We searched for the pressure that brought the mean nearest-neighbour distance of BaZrN2 (P4/nmm) to 2.150 Å, within 0.004 Å, using r2SCAN calculations performed with the unnamed plane-wave code. The grid of settings comprised 0, 4, 8, 12 and 16 GPa only.

The first run, at 0 GPa, gave 2.236 Å.
Because pressure usually brings the atoms closer together, and the result up to that point was too high, 4 GPa was chosen next. It gave 2.207 Å.
The straight line through the previous two runs crossed the target at about 11.9 GPa. At 12 GPa, the setting nearest to this, the value was 2.164 Å.
From the last two points, a linear estimate put the target at roughly 14.6 GPa. The closest setting, 16 GPa, was used next and gave 2.147 Å.
The value was within the tolerance, and the search was complete after four runs.

In the order of execution, the runs described in this section were as follows.

<table>
<tr><th>pressure (GPa)</th><th>mean nearest-neighbour distance (Å)</th></tr>
<tr><td>0</td><td>2.236</td></tr>
<tr><td>4</td><td>2.207</td></tr>
<tr><td>12</td><td>2.164</td></tr>
<tr><td>16</td><td>2.147</td></tr>
</table>